### Search over pressure for a chosen change in volume per atom in C (diamond)

The question is which pressure gives C (diamond) a change in volume per atom of -1.18 %, within 0.06 %. It is answered by calculations with non-SCC DFTB, carried out in DFTB+. Calculations are available only at the following settings: 2, 4, 6 and 8 GPa.

A first calculation at 8 GPa gives -1.58 %.
The first run was made at a setting at one end of the range, and its value was too low, so only settings on one side remain. The next run therefore uses 6 GPa, which gives -1.20 %.
The result agrees with the target of -1.18 % within the tolerance, so the search stops here.